We set out to find which of 13 crystals that contain antimony has an effective electron mass of 0.308 mₑ, within 0.010 mₑ, calculating the effective electron mass with PBEsol in SIESTA for one candidate at a time.

Previous calculations provide the band gap for all candidates, which are summarised in the table that follows.

```
candidate,band gap (eV)
NaMgSb (P4/nmm),1.028
AlGa3SbAs3 (Pm),0.322
RbLi2Sb (Heusler),1.144
AlGa3Sb4 (Pmm2),0.387
Al4GaSb5 (Cm),1.011
Al5Sb2As3 (R3m),0.593
Li2AgSbBr6 (Fm-3m),0.602
AlGaSbAs (R3m),0.427
Al4In4Sb5As3 (Pmm2),0.331
ZnSiSbP (I2_12_12_1),0.402
NaSbTeSe (P2/m),0.541
ScSbO4 (Cmmm),1.059
LiSbS3 (R3c),0.403
```

Within crystals that contain antimony, earlier results show the band gap and the effective electron mass rising together for the most part, with a larger band gap mostly meaning a larger effective electron mass, and this informed the order of the search. The first candidate was Li2AgSbBr6, whose effective electron mass came out as 0.261 mₑ. The result was too low. We therefore chose a candidate with a larger band gap, Al4GaSb5 with 1.011 eV, and obtained 0.188 mₑ. The value for Al4GaSb5 went the wrong way, contrary to the rule we had assumed, so other influences besides the band gap must play a part. We kept searching. With the value below the target, we moved to RbLi2Sb, whose band gap of 1.144 eV is larger, and found 0.392 mₑ. The last two results, joined by a straight line, suggest a band gap of about 1.089 eV. The nearest remaining candidate is ScSbO4 (1.059 eV), for which we found 0.301 mₑ. With this result the sought crystal had been found, and no further candidates were examined.